Among 14 films with (100) faces, the workflow seeks one with an ionisation energy within 0.1 eV of 6.5 eV, calculating the ionisation energy with PBE in GPAW 26.7.0 for one candidate at a time.

The table lists the mean nearest-neighbour distance for each candidate, taken from earlier calculations.

| candidate | crystal structure | film | mean nearest-neighbour distance (Å) |
|---|---|---|---|
| Ga4InAs5(100) | Imm2 | 6.2 Å | 2.51 |
| ZrO2(100) | Pca2_1 | 10.6 Å | 2.02 |
| Pb3TeSe2(100) | Immm | 12.8 Å | 2.95 |
| LiAg3Cl4(100) | C2/m | 6.4 Å | 2.53 |
| Sr2HfSnO6(100) | I4/m | 11.5 Å | 2.14 |
| Si2GeC(100) | Pmn2_1 | 8.6 Å | 2.01 |
| HfGeO4(100) | Cmmm | 9.8 Å | 1.93 |
| YTaO4(100) | I-4m2 | 8.0 Å | 1.98 |
| Cd5Te2Se3(100) | Imm2 | 4.5 Å | 2.64 |
| Ga5Sb2As3(100) | C2 | 18.8 Å | 2.55 |
| TiBrCl(100) | P4/nmm | 6.9 Å | 2.62 |
| Al2InAs2P(100) | Imm2 | 6.1 Å | 2.46 |
| As2Te3(100) | C2/m | 7.0 Å | 2.74 |
| K4NaCl5(100) | C2/m | 6.4 Å | 2.87 |

For films with (100) faces, the ionisation energy is mostly lower where the mean nearest-neighbour distance is larger, according to earlier results. The next candidate is chosen on this basis.

Starting with As2Te3(100), the result is 4.8 eV. Too low. A candidate with a smaller mean nearest-neighbour distance is next, Sr2HfSnO6(100) (2.14 Å), which gives 6.0 eV. The result lies below the target, so the search moves to a smaller mean nearest-neighbour distance. YTaO4(100), at 1.98 Å, gives 6.6 eV. The search stops here, since this crystal matches 6.5 eV.